Goal: find the strain along [100] under uniaxial stress that brings the transverse strain of In2AsP (Cm) to -0.7 % within 0.1 %, using GFN1-xTB calculations in tblite. My runs are limited to -2, -1, +1 and +2 %.

My first setting was +1 %, which gives -0.4 %. Status: the value is too high. From physics, a crystal that is stretched in one direction usually shrinks across it. I therefore ran +2 % next, which returned -0.7 %. The result is within tolerance of the target, so no further runs are needed. Total: two runs.